At what biaxial strain in its plane does the mean nearest-neighbour distance of HfTeS (single layer) reach 2.6502 Å, within 0.0008 Å? Calculations with MS2 in GPAW answer this. The available settings are 0, +0.5, +1 and +2 %. No others can be computed.

The first run, at 0 %, gives 2.6462 Å. So far the result is too low. We know that stretching a crystal usually moves its atoms apart. That points to +0.5 %, which gives 2.6499 Å. Close enough to the target of 2.6502 Å. The search ends after two runs.